Finding the biaxial strain in the (001) plane that gives HfSnTe2S2 (Imma) the wanted strain normal to the plane

I ran PBEsol in VASP 6.6.1 to find the biaxial strain in the (001) plane at which HfSnTe2S2 (Imma) reaches a strain normal to the plane of -1.21 %. The tolerance was 0.20 %. Any run would have to use one of -2.4, -1.2, +1.2 and +2.4 %.

At -2.4 %, the first result is 2.22 %. Right now the value is too high. Since a crystal that is stretched in a plane usually gets thinner across it, I moved to -1.2 %. The value there is 1.13 %. From the last two runs, a linear estimate gives about +1.4 %. The closest available choice is +1.2 %. The result there is -1.22 %. That result meets the target within the tolerance. No further runs are needed.